### Data on Al2GaInSb2As2 (Pm): biaxial strain in the (001) plane and the resulting density

Runs with PBE in VASP 6.6.1 are used to find the biaxial strain in the (001) plane at which Al2GaInSb2As2 (Pm) has a density of 4.53 g/cm³, to within 0.02 g/cm³. Calculations are available only at the following settings: -2.4, -1.2, 0, +1.2 and +2.4 %.

The first run, at 0 %, gives 4.62 g/cm³. The next run uses +1.2 % and gives 4.54 g/cm³. This choice follows from the value so far being too high, since stretching a crystal usually lowers its density. The search ends at +1.2 %, where the value of 4.54 g/cm³ meets the target of 4.53 g/cm³.